**A worked search through crystals of space group P2_1/c for a given band gap**

The task is to find which of 12 crystals of space group P2_1/c has a band gap of 2.27 eV, within 0.20 eV. For this, the band gap of one candidate after another is calculated with LDA, using VASP 6.6.1. A different method, r2SCAN, had been used to relax the crystal structures before these calculations were made. The following table lists the mean atomic mass of each candidate, which is already known.

```
candidate	mean atomic mass (u)
ZrO2	41.07
Y2Si2O7	31.45
NbVSe4	76.62
HfO2	70.16
RhSb2	115.48
NbSbO4	46.44
TaRuS4	68.38
SiPb2Se4	108.34
Sb2O5	46.22
BaSnS2	80.04
Al2AuPt	111.50
HgP4	64.90
```

From earlier results it is known that, for crystals of space group P2_1/c, the band gap is mostly smaller when the mean atomic mass is higher. This rule, which is limited to crystals of space group P2_1/c, is followed here. First, NbVSe4 is calculated, and a value of 0.00 eV is found. The value is too low. The next candidate is therefore ZrO2, whose mean atomic mass of 41.07 u is lower, and 3.54 eV is found for it. A straight line through the last two results puts the target at a mean atomic mass of about 53.82 u. Of the remaining candidates, NbSbO4 comes nearest, with 46.44 u, and gives 2.16 eV. Since the result is close enough to the target, 2.27 eV, this crystal is taken as the answer.